Finding the biaxial strain in the (0001) plane that gives SiSnC2 (P3m1) a chosen strain normal to the plane

The strain normal to the plane of SiSnC2 (P3m1) is to be brought to -0.407 %, within 0.050 %, by a suitable choice of biaxial strain in the (0001) plane. The calculations use PBE in VASP 6.6.1. For this question the available settings are -1.6, -0.8, +0.8 and +1.6 %. No other values can be computed.

A first run is made at -1.6 %. It gives 0.463 %.

It is known that a crystal that is stretched in a plane usually gets thinner across it. As the value obtained so far is too high, the search moves to +0.8 %, and the result there is -0.223 %.

The last two results, joined by a straight line, reach the target at about +1.44 %. A run at +1.6 %, the nearest setting, gives -0.440 %.

The target, -0.407 %, is reached within the tolerance, so the search ends.